The minimum direct gap of LaYAl2O6 (R32) is to be brought to 6.671 eV, within 0.020 eV, by choosing the biaxial strain in the (0001) plane. HSE06@PBE calculations in GPAW are used. Structure relaxation was done earlier, with PBEsol. Runs can be made at -2.4, -1.2, 0, +1.2 and +2.4 % only.

The search starts at 0 %. This gives 6.728 eV. This is too high. One run does not show which way to go. A second run is made at -1.2 %. It gives 6.678 eV. The result lies within the tolerance. No further runs were needed.